We search 10 indium-doped crystals that contain nitrogen for a change in volume per atom of 2.562 %. The tolerance is 0.100 %. Candidates are calculated one after the other with PET-MAD-S 1.6 in UPET 0.3.1. Known values of distance to the site's neighbours from earlier calculations:

```
candidate  crystal structure                      defect  mean distance to neighbours (Å)
AlN                 wurtzite  In-doped, cell of 36 atoms                            2.097
Sc3AlN4               I4/mmm  In-doped, cell of 32 atoms                            2.303
Al3GaP2N2               P3m1  In-doped, cell of 32 atoms                            2.205
YSc5N6                  P2/m  In-doped, cell of 24 atoms                            2.304
Si3Ge3N8                  Pm  In-doped, cell of 28 atoms                            2.018
Sc2AgGeN4              P-6m2  In-doped, cell of 32 atoms                            2.231
BN                  wurtzite  In-doped, cell of 72 atoms                            1.930
AlGaAsN                  R3m  In-doped, cell of 28 atoms                            2.362
TiMoN2              P6_3/mmc  In-doped, cell of 32 atoms                            2.269
AlGa3PN3                P3m1  In-doped, cell of 32 atoms                            2.153
```

The choice follows a trend from earlier results for indium-doped crystals that contain nitrogen: where the distance to the site's neighbours is larger, the change in volume per atom is mostly smaller.

For In-doped TiMoN2, the first candidate, the change in volume per atom is 1.903 %.

Since this is too low, a crystal with a smaller distance to the site's neighbours is taken next: In-doped AlGa3PN3, with a distance to the site's neighbours of 2.153 Å, which gives 2.133 %.

A straight line through the last two results puts the target at a distance to the site's neighbours of about 1.937 Å. Of the remaining candidates, In-doped BN comes nearest, at 1.930 Å. It gives 3.856 %.

A linear estimate from the last two results points to a distance to the site's neighbours near 2.097 Å. The closest remaining candidate is In-doped AlN (2.097 Å). Its result is 2.541 %.

It meets the target within the tolerance. The search ends after four runs.